Calculations with r2SCAN in the unnamed plane-wave code are run on one candidate at a time to find which of 9 crystals that contain tantalum has a degree of spin polarisation near the Fermi level of 77.77 %, within 3.00 %. The crystal structures used here had already been relaxed with PBEsol before these calculations were run.

Before any calculation of the target property, the mean atomic mass of every candidate was already available, as listed below.

| candidate | structure | mean atomic mass (u) |
|---|---|---|
| TaVO4 | Cmmm | 49 |
| TaRuO4 | Cmmm | 58 |
| TaCrN2 | R-3m | 65 |
| TiTaO4 | P-4m2 | 49 |
| TaCo2 | cubic Laves | 100 |
| TaVSe5 | I4mm | 90 |
| Ta2CoRu | P4/mmm | 130 |
| TaCrN2 | Cm | 65 |
| TaCoIr | Imma | 144 |

Earlier results for crystals that contain tantalum show that those with a higher mean atomic mass mostly have a lower degree of spin polarisation near the Fermi level, and this guided the choice of candidates.

1. The search starts with TaCrN2 (Cm), whose degree of spin polarisation near the Fermi level comes out at 12.64 %.
2. Being below the target, this calls for a lower mean atomic mass. The next candidate is therefore TaVO4, whose mean atomic mass of 49 u leads to 96.95 %.
3. The result is too high. A crystal with a higher mean atomic mass is chosen next, namely TaRuO4, with 58 u, and the calculation gives 79.56 %.

This crystal is therefore the one the search was looking for, found after three runs.